### Biaxial strain in the (0001) plane needed for a chosen mean nearest-neighbour distance in Y2O3 (P-3m1)

Question: at which biaxial strain in the (0001) plane does the mean nearest-neighbour distance of Y2O3 (P-3m1) come to 2.2926 Å, within 0.0020 Å? I answer it with PBEsol calculations in the unnamed plane-wave code. I have no settings other than 0, +0.8, +1.6 and +2.4 % to work with.

I start at 0 %. It gives 2.2572 Å.

So far the result is too low. I know that stretching a crystal usually moves its atoms apart. That points to +0.8 %, and there I got 2.2686 Å.

Drawing a straight line through the last two results, I expect the target at about +2.48 %. At +2.4 %, the nearest setting, the result is 2.2916 Å.

That is within the tolerance, so I stop here.